The target was a minimum direct gap of 7.55 eV, within 0.01 eV, for SiO2 (I-42d), to be reached by choosing the shear strain between [100] and [001]. The calculations were done with HSE06 in VASP 6.6.1. Only 0, +2.25, +4.5 and +6.75 % were available as settings for the runs.

The search began at +6.75 %, which gave 7.49 eV.

Starting from an extreme setting gave a value that was too low. With every remaining setting on one side, +2.25 % was tried next, and the result was 7.57 eV.

The target was enclosed by the results at +2.25 % and +6.75 %, and +4.5 %, lying between them, came next. The value there was 7.55 eV.

That value was close enough to 7.55 eV, and the search stopped there, having taken three runs.